Here we search for one setting. What strain along [0001] under uniaxial stress brings the density of WMo2 (CdI2 type) to 13.38 g/cm³? We accept any result within 0.01 g/cm³. The runs use CP2K with PBEsol. Our choice is limited to -1.5, 0, +1.5 and +3 %. Any other setting is outside what we can compute.

Run one, at 0 %, gives 13.45 g/cm³.

So far the value is too high. Since stretching a crystal usually lowers its density, the search moves to +1.5 %. That run gives 13.38 g/cm³.

That meets the tolerance. No further runs are needed.